Adjustment of pressure to set the longitudinal speed of sound of ZnTe (zinc blende)

At which pressure does the longitudinal speed of sound of ZnTe (zinc blende) come to 4.029 km/s, within 0.010 km/s? Runs with PBEsol in Quantum ESPRESSO were made to find out. No runs were possible between or beyond the listed settings, which were 0, 1, 2, 3 and 4 GPa.

At 0 GPa, the first run gave 3.829 km/s. After the first run at an extreme setting gave a value that was too low, the search was limited to settings on one side. The result for 2 GPa was 3.955 km/s.

From the last two runs, a linear estimate pointed to about 3.2 GPa. At 3 GPa, the nearest setting available, the result was 4.022 km/s. This was within the tolerance, and the search ended after three runs.